The task is to find, among 9 tin-doped crystals, a crystal with a substitution energy of 0.97 eV within 0.04 eV. We use MACE-MPA-0 in MACE 0.3.16 and treat the candidates one by one.

The table below lists the distance to the site's neighbours for every candidate, taken from earlier calculations.

```
candidate   crystal structure                             defect  mean distance to neighbours (Å)
AlGa                     R-3m         Sn-doped, cell of 32 atoms                             3.00
Si3Ge3N8                   P3         Sn-doped, cell of 28 atoms                             2.02
Al2SbAs                  P3m1         Sn-doped, cell of 36 atoms                             2.68
WGe2                   I4/mmm         Sn-doped, cell of 27 atoms                             2.81
ScIn3O6                    R3         Sn-doped, cell of 40 atoms                             2.13
SiGe6C                   P3m1         Sn-doped, cell of 32 atoms                             2.55
Fe4AsP                   P4mm         Sn-doped, cell of 24 atoms                             2.63
GeSb2Te3Se                  –  Sn-doped, sheet, cell of 28 atoms                             3.13
Al2InSb3                   Cm         Sn-doped, cell of 24 atoms                             2.87
```

The choice of the next candidate follows a trend seen in earlier results for tin-doped crystals: a larger distance to the site's neighbours mostly comes with a lower substitution energy.

We begin with Sn-doped Al2SbAs, which gives 1.42 eV.

Too high a value calls for a larger distance to the site's neighbours. With 2.81 Å, Sn-doped WGe2 fits, and its calculation yields 0.95 eV.

The crystal therefore satisfies the condition, and the search stops here.